## On the strain along [1-100] under uniaxial stress required for a prescribed band gap of ZnS (P3m1)

At which strain along [1-100] under uniaxial stress does the band gap of ZnS (P3m1) attain 2.70 eV, within a tolerance of 0.01 eV? This question is addressed by r2SCAN calculations in VASP. The set of settings at which runs were possible comprises 0, +0.8, +1.6 and +2.4 % and no others.

At 0 %, the first result is 2.73 eV. A result that is too high at the outermost setting leaves only one direction open. The subsequent run therefore used +0.8 %, for which the value was 2.70 eV. This value lies within the tolerance, and the search therefore ends after two runs.